Problem: which of 9 crystals of 5 elements has an effective electron mass of 0.244 mₑ within 0.020 mₑ? The effective electron mass is calculated one candidate at a time with r2SCAN in the unnamed code. Structures: relaxed with PBEsol prior to these calculations.

Known band gap of the candidates (earlier calculations):

```
candidate       structure  band gap (eV)
Li4Hg2SiGeO8           Pm           1.84
Li4Mg2SiGeO8           Pm           4.99
Li4Zn2SiGeO8           Pm           4.17
Zn2CdHgTe2Se2          Pc           0.68
Lu4AlGaIn4N10          Pm           1.85
LuScSiGeO7             P1           5.22
Li4Cd2GeSnS8           Pm           2.63
Na2Li2AgBr2Cl3       Imm2           3.63
Al3Ga2InAs5P           Cm           1.52
```

Among crystals of 5 elements, a larger band gap has in earlier results mostly gone with a larger effective electron mass. The choice of candidates follows this rule. Starting with Zn2CdHgTe2Se2, the calculated effective electron mass is 0.073 mₑ. Too low. Next: Li4Cd2GeSnS8, with a larger band gap (2.63 eV). Result: 0.300 mₑ. From a straight line through the two latest results, the band gap sought is about 2.15 eV, so Lu4AlGaIn4N10, whose band gap of 1.85 eV is nearest among those remaining, is calculated next. It gives 0.186 mₑ. The search ends without a result. From the results so far and the rule that guided the search, the wanted crystal should have a band gap between 1.85 eV and 2.63 eV. No untried candidate lies in this range. The closest result is that of Li4Cd2GeSnS8, 0.300 mₑ.